The question here is which of 13 crystals of space group I-42m has a maximum zone-centre phonon frequency without LO shift of 409.7 cm⁻¹, within 7.0 cm⁻¹, where the maximum zone-centre phonon frequency without LO shift is calculated with PBEsol in GPAW one candidate at a time.

We start from the bulk modulus of each candidate, which earlier calculations provide, as shown in the following table.

| candidate | bulk modulus (GPa) |
|---|---|
| AlCd2AuTe4 | 48.9 |
| Rb2ScInSe4 | 22.9 |
| In4SbP3 | 60.6 |
| MgGa2Se4 | 39.0 |
| TiZnCu2S4 | 88.3 |
| K2GaInSe4 | 24.7 |
| MgCd2HgSe4 | 51.0 |
| NaMg2AlSe4 | 38.7 |
| Mg2AlAgSe4 | 53.9 |
| CdAg2SiS4 | 69.4 |
| Mg2AlCuS4 | 71.1 |
| Al4SbAs3 | 66.9 |
| InCd2AuSe4 | 56.7 |

Since earlier results for crystals of space group I-42m show that those with a higher bulk modulus mostly have a higher maximum zone-centre phonon frequency without LO shift, we let the bulk modulus guide which candidate comes next.

Starting with In4SbP3, the maximum zone-centre phonon frequency without LO shift is 320.9 cm⁻¹. Because the result is too low, we choose TiZnCu2S4 next, whose bulk modulus of 88.3 GPa is higher. Its value is 411.9 cm⁻¹. This is the crystal we were looking for, so the search ends here, after two runs.